**The maximum zone-centre phonon frequency without LO shift across crystals of four elements and the search for a chosen value**

Among 8 crystals of four elements, the search is for a crystal with a maximum zone-centre phonon frequency without LO shift of 619.9 cm⁻¹, within 6.0 cm⁻¹, and the candidates are taken one by one and calculated with MACE-MPA-0 using MACE 0.3.16. The mean nearest-neighbour distance of each candidate, known from earlier calculations, is listed in the following table.

```
candidate  structure  mean nearest-neighbour distance (Å)
Mg2ZnCoO4       P4mm                               2.1379
AlGaBP3         P3m1                               2.1799
TiTaWN3           Pm                               2.1516
ScTaGe2O6       Amm2                               1.9468
BaSrGe2O6     P4/mmm                               2.1041
AlGaAg2O4      P-3m1                               2.0225
Zr2TaNbN4      P-6m2                               2.2325
Zr2HfMoS8       C2/m                               2.5049
```

Previous results for crystals of four elements suggest an opposing trend: where the mean nearest-neighbour distance is larger, the maximum zone-centre phonon frequency without LO shift is mostly lower, and the search draws on this.

The search opens with AlGaAg2O4, for which the maximum zone-centre phonon frequency without LO shift comes to 656.5 cm⁻¹. With the value too high, the next choice is BaSrGe2O6, which has a larger mean nearest-neighbour distance of 2.1041 Å and gives 617.1 cm⁻¹. It follows that this is the crystal being looked for, found after two runs.